The question here is which biaxial strain in the (0001) plane brings the strain normal to the plane of YAlO3 (R32) to 1.9 % within 0.2 %, and we address it with MACE-MPA-0 in MACE. Because the runs could be performed only at -2, -1, +1 and +2 %, the search for the wanted value is restricted to these settings.

We begin at +1 %, which yields -1.0 %. The value so far was too low. Because a crystal that is stretched in a plane usually gets thinner across it, the next run used -1 %, which gave 1.0 %. Following a linear estimate of about -1.9 % from the last two runs, we take the closest available setting, -2 %, which gives 1.9 %. The value is therefore acceptable, and the search concludes after three runs in total.